The minimum direct gap of GeSiC2 (P-4m2) as a function of the biaxial strain in the (001) plane

A search was made for the biaxial strain in the (001) plane at which the minimum direct gap of GeSiC2 (P-4m2) equals 2.79 eV to within 0.01 eV, using HSE06@PBE as implemented in GPAW. Before the calculations, the structures were relaxed with PBE. Only the settings -2.25, -1.5, -0.75 and 0 % can be examined, as the runs are restricted to these values.

The value obtained at −0.75 %, the starting point, is 2.70 eV.
This is too low, and a single run does not show in which direction to move, so a second calculation is made at 0 %. It gives 2.66 eV.
The straight line connecting the two latest results crosses the target at about −2.44 %, and the nearest available choice, −2.25 %, gives 2.79 eV.
That result falls within the tolerance, which brought the search to an end.